## Searching crystals of space group P6_3/mmc that contain gold for a target maximum zone-centre phonon frequency without LO shift

The search asks which of 9 crystals of space group P6_3/mmc that contain gold has a maximum zone-centre phonon frequency without LO shift of 125.58 cm⁻¹, within 20.00 cm⁻¹. The maximum zone-centre phonon frequency without LO shift is calculated with MACE-MPA-0 in MACE 0.3.16, one candidate at a time.

For each candidate, the volume per atom is already available from earlier calculations and is collected in the table that follows.

```
candidate  volume per atom (Å³)
LuAuO2                   15.774
InAu2                    19.809
GaAuO2                   12.641
CaAuAs                   22.721
InAuO2                   15.566
NaAuTe                   28.031
GaAu2                    17.717
LiAuGe                   17.004
ScAuSn                   20.852
```

Among crystals of space group P6_3/mmc that contain gold, earlier results indicate that a larger volume per atom mostly goes with a lower maximum zone-centre phonon frequency without LO shift, so the search was steered by the volume per atom of each candidate.

The search begins with GaAuO2, and the calculation gives 582.60 cm⁻¹. The result is too high. A crystal with a larger volume per atom is chosen next, namely CaAuAs, with 22.721 Å³, and the calculation gives 181.91 cm⁻¹. Being above the target, this calls for a larger volume per atom. The next candidate is therefore NaAuTe, whose volume per atom of 28.031 Å³ leads to 141.09 cm⁻¹. This crystal is therefore the one the search was looking for, found after three runs.